Search for the shear strain between [11-20] and [1-100] that gives Sb2TeSe2 (R3m) a target mean nearest-neighbour distance

At which shear strain between [11-20] and [1-100] does Sb2TeSe2 (R3m) have a mean nearest-neighbour distance of 2.894 Å? A deviation of up to 0.001 Å is accepted. The search uses PBEsol+D3(BJ) calculations run in SIESTA 5.4.2. Only the settings 0, +0.75, +1.5 and +2.25 % are available for runs.

A first run at 0 % gives 2.902 Å.

Step one took the extreme setting. The value came out too high. This leaves settings on a single side. +1.5 % is chosen next. The result is 2.894 Å.

The target of 2.894 Å is met within the tolerance. The search stops here.